**Locating the pressure at which BaZrO3 (cubic perovskite) attains a required maximum zone-centre phonon frequency without LO shift**

We sought the pressure at which the maximum zone-centre phonon frequency without LO shift of BaZrO3 (cubic perovskite) reaches 477.88 cm⁻¹, within 3.00 cm⁻¹, using PBE calculations in GPAW 26.7.0. Runs are available at 0, 3, 6 and 9 GPa and at no other settings.

At 0 GPa, the calculated value is 455.75 cm⁻¹.
An undershoot at the very first run, which used the outermost setting, leaves a single direction open. Moving one step in that direction, to 3 GPa, gives 477.52 cm⁻¹.
With the target of 477.88 cm⁻¹ now matched within the tolerance, the search ends after two runs.